Target band gap of CsPbBr3 (cubic perovskite): search over strain along [001] under uniaxial stress

For CsPbBr3 (cubic perovskite), the strain along [001] under uniaxial stress is varied until the band gap is 1.075 eV within 0.030 eV. All runs use PBEsol in SIESTA. Runs are possible only at the following settings: -4.5, -3, -1.5 and 0 %.

The first run, at 0 %, gives 1.341 eV. Run one, at the limit of the range, gave too high a value, which leaves the settings on one side. Of these, -1.5 % is next and yields 1.244 eV.

Taking the last two runs as a straight line, the target falls at about -4.1 %. The closest setting available, -4.5 %, yields 1.002 eV. The last two runs, joined by a straight line, put the target at about -3.6 %. The run at -3 %, nearest available, gives 1.132 eV. No setting meets the tolerance. The target of 1.075 eV lies between the results for the neighbouring settings -4.5 % and -3 %, but neither is close enough. The closer is -3 %, with 1.132 eV. A straight line between the two reaches the target at about -3.7 %.